## Setting the volume per atom of AlBPN (P3m1) through the biaxial strain in the (0001) plane

Goal: the biaxial strain in the (0001) plane at which AlBPN (P3m1) has a volume per atom of 12.054 Å³, within 0.040 Å³. Calculations with PBE in GPAW. Choice of setting is restricted to -2, -1, 0, +1 and +2 %.

Run 1, at 0 %, gives 11.669 Å³. The result so far is too low, and stretching a crystal usually gives it more volume. +1 % is therefore next and gives 11.868 Å³. A straight line through the last two results points to about +1.9 %. +2 % is the nearest setting and gives 12.069 Å³. This lies within tolerance. No further runs are needed.